Task: find the strain along [100] under uniaxial stress at which the mean nearest-neighbour distance of TaNbO4 (P2_1/c) reaches 2.0187 Å, within 0.0006 Å. We answer this with PBEsol calculations in VASP. Pick the setting from this list: -3, -1.5, 0, +1.5 and +3 %. Other values cannot be run.

At -3 %, the first run gives 2.0061 Å.
The current value is too low. Because stretching a crystal usually moves its atoms apart, the next setting is 0 %. This run gives 2.0105 Å.
The last step went the right way, but not far enough. We go further, to +3 %. This gives 2.0189 Å.
This is within the tolerance, so the search ends.
An interpolation between the runs puts exactly 2.0187 Å at about +2.93 %.